We used the unnamed code with r2SCAN to work out which share of Si replaced by Ge gave CoSi (P2_13) a formation energy of -0.3103 eV/atom, allowing 0.0200 eV/atom either way. Only the settings 0, 25, 50, 75 and 100 % are admissible for the calculations.

We opened with a run at 75 %. It returned -0.1298 eV/atom.

That was too high, and from one run we could not tell which way to move, so we ran a second one at 25 %. It gave -0.3586 eV/atom.

With the target caught between the runs at 25 % and 75 %, the next step was 50 %, between them. The result was -0.2373 eV/atom.

In the end no setting worked. The target of -0.3103 eV/atom lay between the results for 25 % and 50 %, which were neighbours, but neither result fell within the tolerance. The closer one was 25 %, with -0.3586 eV/atom. A straight line between the two results reached the target at about 35 %.